Finding the wanted transverse speed of sound among crystals of space group P2/m

The task is to find, among 12 crystals of space group P2/m, one whose transverse speed of sound is 3.622 km/s, within 0.050 km/s. I calculate candidates one by one with PET-OMat-S in UPET 0.3.1. The table below lists the volume per atom of each candidate from earlier calculations.

```
candidate    volume per atom (Å³)
Al5Ni2CuRu2                 12.90
Zr2Hf3TiN6                  11.54
SrEuMg4Sb4                  30.31
ZrHf3O8                     12.79
Ti2CoRuSi8                  15.22
Nb2VRe                      16.16
TiWCN                       10.02
Co2NiRuSi8                  13.61
VCrW2N4                      9.38
CoNiPd2                     13.31
Al3Ga3Fe2                   15.88
Sc4FeCo3Rh4                 15.24
```

The choice follows a trend from earlier results for crystals of space group P2/m: a larger volume per atom mostly comes with a lower transverse speed of sound.

First comes SrEuMg4Sb4. Its transverse speed of sound is 2.375 km/s. Too low, so I move to a smaller volume per atom. Nb2VRe has 16.16 Å³ and comes out at 2.445 km/s. Since the result lies below the target, I pick VCrW2N4, whose volume per atom is smaller at 9.38 Å³. It gives 4.407 km/s. The linear estimate from the last two results points to a volume per atom of about 12.09 Å³. Zr2Hf3TiN6 is nearest among those left, with 11.54 Å³, and comes out at 3.644 km/s. It falls within the tolerance, so this crystal is the one, found after four runs.